Using r2SCAN in the unnamed plane-wave code, we calculate the work function of 11 films with (111) faces in sequence until one reaches 3.09 eV within 0.08 eV. The candidates and their mean nearest-neighbour distance, as obtained in earlier calculations, are:

```
candidate      crystal structure                     film  mean nearest-neighbour distance (Å)
Ti2Al3(111)                    –  12 Å, Ti at the surface                                 2.78
Al2Ag3(111)                    –  12 Å, Al at the surface                                 2.83
La3In(111)            Cu3Au type                   14.7 Å                                 3.44
TaCo3(111)            Cu3Au type                    8.3 Å                                 2.48
Mo(111)                      bcc                    6.3 Å                                 2.61
Rb2SbCl6(111)              Fm-3m                    5.8 Å                                 2.72
YSn3(111)             Cu3Au type                   13.4 Å                                 3.14
TiPt3(111)            Cu3Au type                   11.3 Å                                 2.67
MnPt3(111)            Cu3Au type                    9.1 Å                                 2.73
CeAl3(111)            Cu3Au type                   19.9 Å                                 2.96
InPt3(111)            Cu3Au type                   11.5 Å                                 2.80
```

Among films with (111) faces, previous calculations indicate that those with a larger mean nearest-neighbour distance tend to have a smaller work function. The search uses this trend. The search begins with InPt3(111). Its calculated work function is 4.89 eV. The value is too high. Next comes YSn3(111), with a larger mean nearest-neighbour distance of 3.14 Å, giving 3.95 eV. To lower the result, the search moves to a larger mean nearest-neighbour distance with La3In(111) (3.44 Å), which gives 3.04 eV. This is the crystal sought, and the search ends after three runs.